We look among 12 crystals that contain zirconium for one whose elastic constant C13 equals 179.91 GPa to within 5.00 GPa. Each candidate in turn receives an r2SCAN calculation in the unnamed plane-wave code.

The starting point is the mean nearest-neighbour distance of each candidate, which earlier calculations supply as follows.

```
candidate	mean nearest-neighbour distance (Å)
ZrNb2MoN4 (P-6m2)	2.192
Ba3ZrHf2O9 (P4/mmm)	2.263
ZrHfSe4 (I-4m2)	2.650
Zr2HfCN2 (P-3m1)	2.271
ZrGeO4 (I4_1/a)	1.833
Zr2HfTiN4 (P4/mmm)	2.251
ZrHfAsC (P4/mmm)	2.547
ZrHfN2 (P-6m2)	2.274
ZrHfS4 (I-4m2)	2.527
MgZr2As3Cl (P4/mmm)	2.659
Zr3HfN4 (I4/mmm)	2.271
KLaZr2O6 (P4/mmm)	2.225
```

The choice of the next candidate follows a trend seen in earlier results for crystals that contain zirconium: a larger mean nearest-neighbour distance mostly comes with a lower elastic constant C13.

A first calculation, for Zr3HfN4, returns 117.75 GPa.

We are below the target and move to ZrNb2MoN4, whose mean nearest-neighbour distance of 2.192 Å is smaller. This gives 176.96 GPa.

This is the crystal the search looks for, and the search ends after two runs.